Using VASP 6.6.1 with rev-vdW-DF2, 10 sheets that contain antimony are screened one at a time for a density of states near the Fermi level of 0.49 states/eV per atom, within 0.02 states/eV per atom.

The table below lists the mean nearest-neighbour distance of each candidate, taken from earlier calculations.

```
candidate                             form  mean nearest-neighbour distance (Å)
GaGeSbTe4                     single layer                                2.907
GeSb2Se4     parallel, Se over a deeper Se                                2.788
AlAgSb2Se5                        2 layers                                2.729
AlSb                              2 layers                                2.821
GeSb2S4        parallel, S over a deeper S                                2.658
NiSb2Te4                          2 layers                                2.858
GaSbTeSe2                         2 layers                                2.730
GaSb3Te2Se4                       2 layers                                2.793
GeBiSbSe4    parallel, Se over a deeper Se                                2.808
CoSb2Te4                          2 layers                                2.841
```

Within sheets that contain antimony, the mean nearest-neighbour distance and the density of states near the Fermi level have tended to rise together: those with a larger mean nearest-neighbour distance mostly have a higher density of states near the Fermi level. This informs the choice.

A first calculation for AlAgSb2Se5 returns 0.22 states/eV per atom. Since the result falls short, AlSb is chosen for its larger mean nearest-neighbour distance of 2.821 Å. Result: 0.50 states/eV per atom. This is the crystal the search was looking for, so it ends here.